At which biaxial strain in the (001) plane does the mean nearest-neighbour distance of Al2Ru (I4/mmm) reach 2.589 Å, within 0.002 Å? Calculations with PBE in VASP 6.6.1 answer this. Only the settings -1, -0.5, 0, +0.5 and +1 % are available for runs.

Run 1 at 0 %: 2.605 Å. So far the value is too high. Given that stretching a crystal usually moves its atoms apart, -1 % is run next and produces 2.588 Å. The result lies within the tolerance of the target, and the search stops after two runs.